### Searching crystals that contain titanium for a given transverse speed of sound

Out of 14 crystals that contain titanium, we want the one with a transverse speed of sound of 4.243 km/s, give or take 0.100 km/s. Each candidate gets its own SevenNet-0+D3(BJ) run in SevenNet 0.13.0.

Earlier calculations gave the volume per atom for every candidate. The table lists them.

```
candidate	structure	volume per atom (Å³)
TiSiN2O	Cc	14.2
CdTiO3	R3c	11.5
Sr2ZrTiO6	Amm2	13.5
HfTi2SiO8	C2/m	10.3
Ti2SiGeO8	Imm2	9.6
NaScTi2O6	Fm-3m	11.1
TiNiSn	half-Heusler	16.9
KLaTi2O6	Amm2	12.0
BaSrZrTiO6	F-43m	13.6
Sr4ZrTi3O12	Im-3m	12.6
HfTiSe4	P2_1	21.0
HfTiPb2O6	Amm2	13.6
NaCeTi2O6	Fm-3m	11.6
TiSiO4	F-43m	20.7
```

For crystals that contain titanium, a larger volume per atom mostly goes with a lower transverse speed of sound. That is what earlier results show. So it guides our choice. Let's begin with TiNiSn. We get 1.979 km/s. Too low. So next we want a smaller volume per atom. That's Ti2SiGeO8, at 9.6 Å³. It gives 4.960 km/s. From the last two points, a straight line gives a volume per atom of roughly 11.4 Å³. CdTiO3 is closest among the rest, at 11.5 Å³. We get 2.928 km/s. The straight line through the last two results hits the target near 10.3 Å³ in volume per atom. Of the crystals left, HfTi2SiO8 is nearest, with 10.3 Å³. It comes out at 4.307 km/s. Good. This is the crystal we wanted.